The task: find one of 9 sheets that contain niobium whose work function is 4.985 eV, within 0.040 eV. We calculate candidates one by one with PBE in CP2K. Earlier calculations give the mean nearest-neighbour distance of each candidate. The table lists them.

| candidate | mean nearest-neighbour distance (Å) |
|---|---|
| Ta2Nb2Te4SeS3 | 2.58 |
| NbSn3S8 | 2.55 |
| Nb2PdS6 | 2.42 |
| Hf2TaNbSe8 | 2.63 |
| NbWS4 | 2.43 |
| Nb3WSe4S4 | 2.49 |
| Nb3SnSe2S6 | 2.52 |
| NbWTe3Se | 2.68 |
| Nb2PdSe2S4 | 2.45 |

Among sheets that contain niobium, a larger mean nearest-neighbour distance mostly goes with a smaller work function, as earlier results show. This guides our next pick.

The search begins with Nb2PdSe2S4, at a work function of 5.628 eV. The result lies above the target. The next candidate needs a larger mean nearest-neighbour distance. We take Ta2Nb2Te4SeS3 (2.58 Å) and get 5.146 eV. The linear estimate gives a mean nearest-neighbour distance of about 2.62 Å. Of the crystals left, Hf2TaNbSe8 lies nearest, at 2.63 Å. We get 5.039 eV. Fit a straight line to the last two results. The target sits at a mean nearest-neighbour distance of about 2.66 Å. NbWTe3Se, with 2.68 Å, is the best match left and yields 4.961 eV. This is the crystal we are looking for, so the search ends.